For MgPbSeS (P-6m2), the biaxial strain in the (0001) plane that brings the density to 6.17 g/cm³ within 0.01 g/cm³ was sought through calculations with SCAN in VASP. Runs are restricted to the settings -0.8, 0, +0.8 and +1.6 %.

A first run was made at 0 % and gave 6.10 g/cm³. Because stretching a crystal usually lowers its density, a value that is too low indicates on which side the next setting should lie. Accordingly, -0.8 % was tried, with a result of 6.17 g/cm³. The value agrees with the target of 6.17 g/cm³ within the tolerance, and the search was therefore stopped after two runs.